Among 10 crystals that contain gallium, we searched for one with a band gap of 0.38 eV, within 0.05 eV, calculating the band gap with LDA in VASP for one candidate at a time. The crystal structures had been relaxed with PBE+D3(BJ) before these calculations. The table below gives the known mean atomic mass of each candidate.

| candidate | mean atomic mass (u) |
|---|---|
| GaIn3Se4 (Cm) | 91 |
| GaAgCl4 (C2/m) | 53 |
| TaGaSe2S2 (Pm) | 79 |
| GaInS2 (P-3m1) | 62 |
| GaB3P2N2 (Imm2) | 24 |
| Ga2Te2S (R3m) | 85 |
| Al2Ga9InSe12 (P31m) | 73 |
| GaInSeS (P-6m2) | 74 |
| GaTe (P6_3/mmc) | 99 |
| Ga6TeSe3S2 (P321) | 71 |

Previous results on crystals that contain gallium showed the mean atomic mass and the band gap mostly moving in opposite directions, those with a higher mean atomic mass having a smaller band gap. This guided the search. The calculation for Ga2Te2S, the first candidate, yielded 0.00 eV. Since the value fell short of the target, the next candidate was chosen with a lower mean atomic mass. The calculation for Ga6TeSe3S2 (71 u) yielded 0.80 eV. A straight line through the last two results placed the target at a mean atomic mass of about 78 u. Of the remaining candidates, TaGaSe2S2 came closest, with 79 u, and gave 0.00 eV. The last two results, joined by a straight line, pointed to a mean atomic mass of about 75 u. Among those left, GaInSeS was closest at 74 u, and it gave 0.40 eV. The search among crystals ended here, as this candidate matched the target within the tolerance.